For ZnBeTeSe (P3m1), I look for the biaxial strain in the (0001) plane that brings the minimum direct gap to 1.363 eV, with a tolerance of 0.007 eV. Each run is a PBEsol calculation in VASP. The settings at which I am able to carry out runs are -1.5, -0.75, 0, +0.75 and +1.5 %.

I begin at 0 %, which gives 1.313 eV. This falls short of the target. To learn which way the value moves, I need a second run, and at -1.5 % I get 1.367 eV. This is within the tolerance, so the search ends here. If I interpolate between the runs, the value of exactly 1.363 eV lies at about -1.389 %.